At which strain along [11-20] under uniaxial stress does the band gap of CdBr2 (R-3m) reach 2.700 eV, within 0.008 eV? Calculations with PBE+D3(BJ) in VASP 6.6.1 answer this. The available runs use 0, +1.5, +3 and +4.5 %, and nothing lies in between.

Starting at 0 %, we find 2.724 eV. The search starts at the end of the available range, but the value there is too high. As a result, every remaining candidate lies on one side, and +3 % comes next. It yields 2.643 eV. A straight line through the last two runs reaches the target at about +0.9 %. The nearest available setting is +1.5 %, and it gives 2.684 eV. Neither 0 % nor +1.5 % reaches the target within the tolerance, although their results lie on either side of 2.700 eV, and no setting exists between them. The search therefore reports +1.5 %, the closer of the two, with 2.684 eV. Connecting the two results by a straight line gives about +0.9 % for the target.